Let us find, among 10 crystals of three elements, one whose transverse speed of sound is 3.9 km/s within 0.1 km/s. We calculate the candidates one by one with MACE-MPA-0 in MACE. We start from the mean nearest-neighbour distance of the candidates, which earlier calculations provide:

```
candidate,structure,mean nearest-neighbour distance (Å)
AlCo2Cu,C2/c,2.5013
Sc2GaCo,P4/mmm,2.7699
CuPtMo6,Pm-3,2.5336
Ga3SbP2,P3m1,2.4192
CsNa2Sb,Heusler,3.4990
Cd4SeS3,P-43m,2.5959
ZnGaFe6,P2/m,2.4992
AlInO3,P6_3/mmc,1.9541
Hf2AlC,P6_3/mmc,2.4470
Fe3Co2Pd,P-3m1,2.4627
```

Among crystals of three elements, a larger mean nearest-neighbour distance has mostly gone with a lower transverse speed of sound in earlier results, which tells us where to look.

The first candidate is CuPtMo6. Its transverse speed of sound comes out as 2.7 km/s.

This is too low, so a crystal with a smaller mean nearest-neighbour distance is chosen next: AlInO3, with a mean nearest-neighbour distance of 1.9541 Å. It gives 3.9 km/s.

That matches the target of 3.9 km/s, so the search ends with this crystal.